I looked for the pressure that brings the product of resistivity and mean free path of ZnAu (CsCl type) to 7.76 ×10⁻¹⁶ Ω m², within 0.03 ×10⁻¹⁶ Ω m², using r2SCAN in the unnamed code and trying one setting after another. The settings open to us are 0, 5, 10 and 20 GPa, and no other values can be run.

My starting point was 0 GPa, and the result there was 8.30 ×10⁻¹⁶ Ω m².

Because the run at the end of the range already gave too high a value, the remaining candidates all lay on one side of it. Of those, 5 GPa was next, and it gave 8.16 ×10⁻¹⁶ Ω m².

A straight line through the last two runs reaches the target at about 19.3 GPa, and the nearest setting available is 20 GPa, which gave 7.77 ×10⁻¹⁶ Ω m².

This run, at 20 GPa, gave 7.77 ×10⁻¹⁶ Ω m², which is close enough to 7.76 ×10⁻¹⁶ Ω m², and so three runs were enough.

For reference, the table below lists every run from above in the order it was done.

```
pressure (GPa)  resistivity × mean free path (×10⁻¹⁶ Ω m²)
0                                                     8.30
5                                                     8.16
20                                                    7.77
```